The search looks among 15 sheets that contain titanium for one with a work function of 6.31 eV ± 0.04 eV. Candidates are calculated one by one with PBEsol in GPAW 26.7.0.

For each candidate, the mean nearest-neighbour distance is known from earlier calculations:

```
candidate     mean nearest-neighbour distance (Å)
ZrTiSe4                                     2.575
HfTiV2O8                                    1.960
TiSe2                                       2.535
TiTeSe                                      2.614
ZrTiPTe2                                    2.635
TiVO4                                       1.940
TiSnTe4                                     2.776
Ti3SnS8                                     2.434
Zr3TiP2Te4                                  2.660
Ti2PTe2                                     2.572
TiSnSe3S                                    2.528
ZrHf2TiTeSe7                                2.624
Ti3Se4S2                                    2.454
Ti2Se3S                                     2.479
ZrTiSe2S2                                   2.485
```

Among sheets that contain titanium, a larger mean nearest-neighbour distance has mostly gone with a smaller work function in earlier results, and the search uses this as a guide.

For TiSnTe4, the first candidate, the work function comes out at 5.09 eV.

To bring the value up, HfTiV2O8 is chosen for its smaller mean nearest-neighbour distance of 1.960 Å. It yields 6.13 eV.

Below target, so the search moves to TiVO4, with a smaller mean nearest-neighbour distance (1.940 Å), and obtains 6.29 eV.

With this result the crystal in question is found, after three runs.